# Screening crystals that contain strontium for a target band gap

Calculations with PBEsol in GPAW are used to identify which of 12 crystals that contain strontium has a band gap of 2.7 eV, within 0.1 eV. The candidates are treated one at a time. Earlier calculations provide the formation energy for each candidate, as given in the following table.

```
candidate,structure,formation energy (eV/atom)
Sr2CaWO6,Fm-3m,-2.8001
SrNbO3,R-3c,-2.9475
Sr2TiSnO6,P4/m,-2.7645
SrCdF4,R-3m,-3.0271
SrMnSi,P4/nmm,-0.3035
Sr2TaRuO6,C2/m,-2.5550
SrLa,WC type,0.1692
Sr6AlInN6,P-6,-0.6867
SrHfFe4Ge4,C2/m,-0.3073
SrZnAsF,P4/nmm,-1.8968
BaSrTi2O6,Fm-3m,-3.2024
Sr2ScTaO6,Pmm2,-3.2074
```

Earlier results for crystals that contain strontium show that those with a higher formation energy mostly have a smaller band gap. This guides the choice of candidates. The search begins with Sr6AlInN6, which gives 0.4 eV. This is too low, so a crystal with a lower formation energy is taken next: Sr2CaWO6, whose formation energy is -2.8001 eV/atom. It gives 2.8 eV. The result matches the target of 2.7 eV, so this is the crystal that was looked for.